Out of 8 crystals of space group P3m1, I looked for one with a maximum zone-centre phonon frequency without LO shift of 301.9 cm⁻¹, within 30.0 cm⁻¹. Each candidate was calculated in turn using PBEsol in VASP 6.6.1.

The table below lists the volume per atom of each candidate, taken from earlier calculations.

| candidate | volume per atom (Å³) |
|---|---|
| MgBeSe2 | 21.3 |
| SiGePbC | 19.7 |
| Sc2AlInN4 | 13.5 |
| CaGaGeH | 17.0 |
| HfZnN2 | 11.8 |
| Mg4SiGeO8 | 10.7 |
| BaMg2AsP | 25.4 |
| Cd5Hg3SeS7 | 25.5 |

The choice of candidates was guided by earlier results for crystals of space group P3m1, in which a larger volume per atom is mostly accompanied by a lower maximum zone-centre phonon frequency without LO shift. The search started with Sc2AlInN4, giving a maximum zone-centre phonon frequency without LO shift of 719.2 cm⁻¹. As this is too high, a crystal with a larger volume per atom was needed, and SiGePbC, at 19.7 Å³, gives 689.8 cm⁻¹. Since the result is too high, I moved to BaMg2AsP, whose volume per atom is larger at 25.4 Å³, and this gives 292.9 cm⁻¹. This is within the tolerance, so this crystal is the one that was being looked for.